## A screen of crystals that contain palladium by Debye temperature

The question is which of 12 crystals that contain palladium has a Debye temperature of 221.09 K, within 8.00 K. The Debye temperature is calculated with PET-MAD-S 1.6 in UPET, one candidate at a time. Values of the volume per atom, known from earlier calculations, are given for each candidate in the table below.

| candidate | volume per atom (Å³) |
|---|---|
| ThPd (Pnma) | 24.151 |
| ZnAl4Pd (R-3m) | 17.289 |
| PdPtBr8 (Imm2) | 27.491 |
| ZrTiPd2Sn2 (P-4m2) | 20.534 |
| Hf4PdPt3Ge4 (P-43m) | 19.062 |
| CaPdBr6 (R-3) | 28.770 |
| CaPd2 (cubic Laves) | 18.966 |
| PdSnH6 (R-3) | 11.442 |
| LuPdGe (P6_3mc) | 18.573 |
| PdSnS (Pca2_1) | 19.632 |
| Ti3Pd2 (I4/mmm) | 16.035 |
| Li3AgPd2H4 (Amm2) | 10.277 |

The choice is guided by earlier results for crystals that contain palladium: in these, a larger volume per atom mostly comes with a lower Debye temperature.

For Ti3Pd2, the first candidate, the result is 343.01 K. The value is too high, which points to a larger volume per atom. The next candidate, ThPd at 24.151 Å³, gives 146.80 K. Joining the last two points by a straight line gives about 21.078 Å³ as the volume per atom for the target. Among those left, ZrTiPd2Sn2 at 20.534 Å³ is nearest, with a result of 318.88 K. The results so far, read with the rule that directed the search, narrow the volume per atom of the wanted crystal to the range from 20.534 Å³ to 24.151 Å³. No candidate not yet computed falls within it, so the search ends here after three runs. The best approach to the target of 221.09 K was 146.80 K, obtained for ThPd.